Task: find the share of Co replaced by Pt at which the lattice parameter a of TaCo6W (P-6m2) reaches 5.1428 Å, within 0.0060 Å. Calculations with SevenNet-0 in SevenNet answer this. Runs are possible only at 0, 5.56, 8.33 and 16.67 %.

At 16.67 %, the first result is 5.2587 Å. Already at an end of the range, the first run gave a value that is too high. That leaves settings on one side only. Next is 5.56 %, which gives 5.1788 Å. A straight line through the last two runs reaches the target near 0.6 %. The nearest available setting is 0 %, which gives 5.1399 Å. This lies within the tolerance. Done in three runs.